Which of 11 crystals of three elements has an effective hole mass of 0.257 mₑ, within 0.060 mₑ? The effective hole mass is calculated with AM05 in SIESTA 5.4.2, one candidate at a time. Values of the band gap, taken from earlier calculations, are listed for all candidates.

| candidate | structure | band gap (eV) |
|---|---|---|
| ScTaO4 | I-4m2 | 2.614 |
| Li3SbS4 | I-43m | 1.484 |
| Al2In3As5 | I-4m2 | 0.400 |
| Al5InAs6 | P3m1 | 1.106 |
| ZrSiO4 | Cmmm | 1.262 |
| AlIn2As3 | Imm2 | 0.404 |
| Si10Ge5Sn | P1 | 0.458 |
| InPbI3 | Cmcm | 1.783 |
| Ca3PCl3 | Pm-3m | 1.768 |
| In5AsP4 | Cm | 0.425 |
| AlGaO3 | R3c | 3.656 |

Within crystals of three elements, earlier results show band gap and effective hole mass mostly rising together, a larger band gap with a larger effective hole mass. This guides the search.

The search starts with Ca3PCl3, which gives 0.412 mₑ. The value lies above the target, so Li3SbS4 is chosen for its smaller band gap, 1.484 eV. It yields 0.693 mₑ. Contrary to the rule of thumb, the result for Li3SbS4 moved away from the target, which shows that band gap is not all that counts. Being above the target, the result points to a crystal with a smaller band gap. For Al5InAs6, with 1.106 eV, the calculation gives 0.253 mₑ. This is within the tolerance, and the search stops at this crystal after three runs.